At which biaxial strain in the (0001) plane does the minimum direct gap of Ga2SeS (P3m1) come to 2.28 eV, within 0.05 eV? r2SCAN+rVV10 calculations in VASP 6.6.1 were used to find out. Structural relaxation had been done separately, with PBE+D3(BJ). The available runs covered -4.5, -3, -1.5 and 0 %, and nothing in between or beyond.

The first run, at 0 %, gave 1.55 eV.

The search started from an end setting, where the value was found to be too low. This left settings on one side only. −3 % followed and yielded 2.29 eV. That value lay within the tolerance, and the search was closed.